## Search over strain along [100] under uniaxial stress for a wanted volume per atom of SiGe5 (Imm2)

Sought: the strain along [100] under uniaxial stress at which SiGe5 (Imm2) has a volume per atom of 22.43 Å³, within 0.02 Å³. Calculations with PBEsol in GPAW. Calculations can be run at -3, -2, -1 and 0 % and at no other settings.

Run 1 at -1 %: 22.31 Å³. Current value: too low. Because stretching a crystal usually gives it more volume, the search moves to 0 % and obtains 22.44 Å³. That matches 22.43 Å³ within tolerance, and the search stops here, after two runs. The setting for exactly 22.43 Å³, interpolated between runs, is about -0.08 %.